At which shear strain between [1-100] and [0001] does the mean nearest-neighbour distance of InAlN2 (R-3m) come to 2.131 Å, within 0.001 Å? I tried to answer this with PBEsol calculations in GPAW 26.7.0. Only the following settings could be computed: 0, +1.12, +2.25 and +3.38 %.

The first calculation, at 0 %, comes out at 2.141 Å. At the edge of the available range, the first setting gives a value above the target. The search is thus restricted to one side. Setting +1.12 % is tried next and yields 2.131 Å. This falls within the tolerance, and I stopped there.